The question for this entry: at which biaxial strain in the (001) plane does the strain normal to the plane of MnCdSe2 (Cm) reach 1.62 %, within 0.10 %? We answer it with r2SCAN calculations in VASP 6.6.1. Runs are possible only at -1.6, -0.8, +0.8 and +1.6 %.

Starting point: +0.8 %, which gives -0.63 %.

The value so far is too low. Since a crystal that is stretched in a plane usually gets thinner across it, the next setting to try is -1.6 %, which gives 1.56 %. This is within the tolerance, and the search is complete after two runs.